Which of 14 crystals of three elements has a transverse speed of sound of 4.1 km/s, within 0.1 km/s? To answer this, the transverse speed of sound is calculated for one candidate at a time with PET-OMAD-S+D3(BJ) in UPET.

Earlier calculations give the volume per atom of each candidate, as listed below.

| candidate | volume per atom (Å³) |
|---|---|
| Al5InP6 (Cm) | 20.655 |
| LaOF (half-Heusler) | 15.791 |
| Ga2In3As5 (Imm2) | 25.113 |
| Sc3Ga2N5 (C2/m) | 10.265 |
| W2MoSi6 (C222) | 12.873 |
| MgZn5S6 (Pmm2) | 19.183 |
| In7Sb2As5 (R3m) | 29.010 |
| Cu4Br3Cl (P-43m) | 20.191 |
| LiGaSe2 (P-3m1) | 18.007 |
| Hf3Ge3N8 (P-6) | 14.279 |
| Al2SbAs (P-4m2) | 25.103 |
| ZnCd3Se4 (P2_1) | 25.718 |
| Si5SnC6 (P31m) | 10.938 |
| Al4SbAs3 (R3m) | 23.624 |

Previous results show a trend within crystals of three elements: a larger volume per atom mostly goes with a lower transverse speed of sound. The search uses this to choose.

As a starting point, In7Sb2As5 is calculated, giving a transverse speed of sound of 2.0 km/s. The value is below the target. Moving to a smaller volume per atom, the search turns to Al5InP6 (20.655 Å³), which gives 3.7 km/s. According to a linear estimate from the last two results, the target corresponds to a volume per atom of about 18.689 Å³. The nearest remaining candidate is MgZn5S6, at 19.183 Å³, which yields 2.7 km/s. The rule of thumb fails for MgZn5S6, whose result moved away from the target, indicating that the volume per atom does not account for everything. More candidates follow. Since the result falls short of the target, the next candidate is W2MoSi6, with a smaller volume per atom of 12.873 Å³. Its result is 4.1 km/s. The search concludes with W2MoSi6, whose value of 4.1 km/s meets the target.